**A search among crystals of space group P-43m for a chosen volume per atom**

In this section, 15 crystals of space group P-43m were searched for one with a volume per atom of 25.51 Å³ to within 0.50 Å³. The runs were made one after another with PBE in VASP. The values of the mean atomic mass, known in advance for each candidate, are collected below.

| candidate | mean atomic mass (u) |
|---|---|
| GaB3As4 | 50 |
| HgSe4 | 103 |
| Ti4B | 40 |
| Ga4PN3 | 44 |
| ZnCd3O4 | 58 |
| TiGe4 | 68 |
| Ge7Sn | 78 |
| Si4Ge3 | 47 |
| Mg3CdTe4 | 87 |
| Mo4N | 80 |
| RuB4 | 29 |
| SnSe4 | 87 |
| Si7P | 28 |
| Ga4SbN3 | 55 |
| Si4Se3 | 50 |

Among crystals of space group P-43m, a higher mean atomic mass had mostly gone with a larger volume per atom in earlier results. The choice of candidates followed this trend.

The search began with HgSe4, which gave 26.67 Å³. This was too high, so a crystal with a lower mean atomic mass was taken next: Mg3CdTe4, whose mean atomic mass was 87 u. It gave 34.89 Å³. The result for Mg3CdTe4 moved away from the target, against the rule of thumb, so the mean atomic mass was not all that counted. The search went on. As the value was above the target, Ga4SbN3 was calculated next, having a lower mean atomic mass, 55 u. It gave 15.61 Å³. A straight line through the two most recent results met the target at a mean atomic mass of about 71 u. Since TiGe4 came nearest with 68 u, it was taken next and gave 21.95 Å³. A linear estimate from the last two results placed the target near a mean atomic mass of 75 u. The closest remaining candidate was Ge7Sn, with 78 u, which gave 25.51 Å³. This result met the target of 25.51 Å³ within the tolerance, so the crystal sought had been identified after five runs.